In this part I wanted to find out at which biaxial strain in the (0001) plane the in-plane stress of ScNbSe4 (P-6m2) reaches 1.542 GPa, within 0.200 GPa. To answer this I ran calculations with PBE+D3(BJ) in GPAW 26.7.0. The settings available to me were -2.4, -1.2, +1.2 and +2.4 %, and no others.

My first run, at -2.4 %, gave -3.460 GPa. The value so far was too low. Since more stretching needs more tensile stress, I moved to -1.2 %, which gave -1.655 GPa. A linear estimate from the last two runs put the target at about +0.9 %. I could not use that value exactly, so I ran +1.2 % instead and obtained 1.468 GPa. At +1.2 % I got 1.468 GPa, which meets the target, so the search ended here after three runs.